Among 8 crystals of space group P4mm, I looked for one with a minimum direct gap of 2.4 eV within 0.1 eV, calculating the minimum direct gap with rSCAN in GPAW for one candidate at a time. The structures used here had been relaxed with rev-vdW-DF2 in advance. I list below the mean atomic mass of each candidate, which is known in advance.

```
candidate  mean atomic mass (u)
LiSbO2                    40.17
GeSnSe2                   87.32
CdSnO2                    65.78
GeSnO2                    55.83
Al2TlPC                   60.27
AlSbO3                    39.35
MgSnO2                    43.75
ZnSnO2                    54.02
```

I chose candidates using a trend seen in earlier results for crystals of space group P4mm: those with a higher mean atomic mass mostly have a smaller minimum direct gap.

The first candidate was GeSnSe2, for which I obtained a minimum direct gap of 0.5 eV. With the result too low, I selected MgSnO2, which has a lower mean atomic mass of 43.75 u. It yielded 2.4 eV. The crystal thus meets the criterion, and the search was complete after two runs.